Picking a crystal from crystals of space group Cmmm by its density

The task is to pick out, among 9 crystals of space group Cmmm, one with a density of 3.85 g/cm³, within 0.20 g/cm³. Each candidate is calculated in turn with PBE in VASP.

The following table gives the known mean atomic mass for every candidate.

| candidate | mean atomic mass (u) |
|---|---|
| ZrWS3 | 74 |
| BiTe4 | 144 |
| AlRh2 | 78 |
| La2ZrO3 | 70 |
| TiH4 | 10 |
| Ta2SiO3 | 73 |
| Ti3SiO8 | 25 |
| Sn3PbS4 | 86 |
| SnSiO4 | 35 |

In earlier calculations on crystals of space group Cmmm, a higher mean atomic mass has mostly been accompanied by a higher density, which gives the search a sensible direction. The calculation begins with SnSiO4 and returns 5.72 g/cm³. That is too high, so the next candidate should have a lower mean atomic mass: TiH4, with 10 u. It gives 2.55 g/cm³. A linear estimate places the target at a mean atomic mass of around 20 u, so the next candidate is Ti3SiO8, whose mean atomic mass is 25 u. It gives 4.16 g/cm³. After three runs, the search ends without a match. Judging by the results gathered so far and the rule that steered the search, the crystal we are looking for should have its mean atomic mass somewhere between 10 u and 25 u, yet none of the candidates still untried falls in that window. The nearest result came from Ti3SiO8, at 4.16 g/cm³.